At which biaxial strain in the (001) plane does the volume per atom of Ba3Ge4 (Cmmm) reach 29.829 Å³, within 0.030 Å³? Answered by PBEsol calculations in GPAW. Settings other than -1.5, -1, -0.5 and 0 % cannot be run.

The first setting, 0 %, gives 30.361 Å³. The value is too high. Since stretching a crystal usually gives it more volume, the next setting is −0.5 %, which gives 30.197 Å³.

A straight line through the last two runs reaches the target near −1.62 %. The nearest available setting is −1.5 %, which gives 29.834 Å³. The target of 29.829 Å³ is met within tolerance, so the search stops here.

The runs described above are listed below in the order they were made.

\begin{tabular}{lr}
\hline
strain (\%) & volume per atom (Å³) \\
\hline
0 & 30.361 \\
-0.5 & 30.197 \\
-1.5 & 29.834 \\
\hline
\end{tabular}